Search over strain along [001] under uniaxial stress for GaAgTeSe (Cm): the volume per atom should come to 23.265 Å³ within 0.010 Å³. Calculations: r2SCAN, VASP 6.6.1. Calculations can be done at -2.4, -1.6, -0.8 and 0 % only.

Initial setting 0 % gives 23.422 Å³.

The last result is too high, and stretching a crystal usually gives it more volume. The next run therefore uses -0.8 % and gives 23.346 Å³.

On a straight line through the last two runs, the target falls at about -1.65 %. The run at -1.6 %, closest to that, gives 23.270 Å³.

This meets the target within the tolerance, and no further runs are needed.